The task is to find, among 9 crystals that contain germanium, one with a band gap of 1.9 eV, give or take 0.1 eV. Each candidate is calculated in turn with PBE in Quantum ESPRESSO 7.5. These calculations start from structures relaxed with PBEsol. The following table lists the known mean atomic mass of each candidate:

```json
[
  {"candidate": "WGe2 (I4/mmm)", "mean atomic mass (u)": 110},
  {"candidate": "Co2NiPdGe4 (Pm)", "mean atomic mass (u)": 72},
  {"candidate": "Ge3N4 (P31c)", "mean atomic mass (u)": 39},
  {"candidate": "TiGeC2 (P3m1)", "mean atomic mass (u)": 36},
  {"candidate": "Si3GeC4 (P3m1)", "mean atomic mass (u)": 26},
  {"candidate": "CuGe2 (I4/mmm)", "mean atomic mass (u)": 70},
  {"candidate": "Ca2GeO4 (P2_1/c)", "mean atomic mass (u)": 31},
  {"candidate": "Ge3N4 (I-43d)", "mean atomic mass (u)": 39},
  {"candidate": "TiVSi3Ge (C2)", "mean atomic mass (u)": 43}
]
```

Earlier results for crystals that contain germanium show a pattern. Those with a higher mean atomic mass mostly have a smaller band gap. That helps steer the search.

The first candidate is TiGeC2. Its band gap comes out at 1.4 eV.

This is below the target. A candidate with a lower mean atomic mass should help, and Si3GeC4 has one, at 26 u. Its result is 2.0 eV.

This crystal is the one the search was looking for.